### Selecting among crystals of three elements by effective hole mass

The aim is to find, among 13 crystals of three elements, one whose effective hole mass equals 1.440 mₑ within 0.050 mₑ. Candidates are calculated one at a time with SCAN, using GPAW. Prior to these calculations, the structures were relaxed with PBEsol.

The following table lists the band gap of the candidates, taken from earlier calculations.

```
candidate         band gap (eV)
Ga3AlAs4 (I-42m)           1.10
In2BP3 (I-4m2)             0.50
AlGa3O6 (R3)               3.99
Y2Si2O7 (C2/m)             5.45
ZnSiN2 (R3m)               1.08
InB3P4 (I-42m)             0.83
MgAl2C2 (P-3m1)            2.05
KInSe2 (I4/mcm)            2.21
AlIn3P4 (Amm2)             1.53
Ba4Se3O (Pm-3m)            1.65
Al3P2N (P3m1)              0.48
GaIn5P6 (P3m1)             0.82
ZnSiN2 (P3m1)              1.13
```

For crystals of three elements, earlier results indicate that the effective hole mass is mostly larger where the band gap is larger. This trend guides the search.

Al3P2N is calculated first and gives an effective hole mass of 0.387 mₑ. Since the result falls short of the target, the next candidate has a larger band gap. This is MgAl2C2 (2.05 eV), which gives 0.597 mₑ. Being below the target, the result calls for a larger band gap. The next candidate, AlGa3O6 at 3.99 eV, gives 1.463 mₑ. This crystal is therefore the one sought, found after three runs.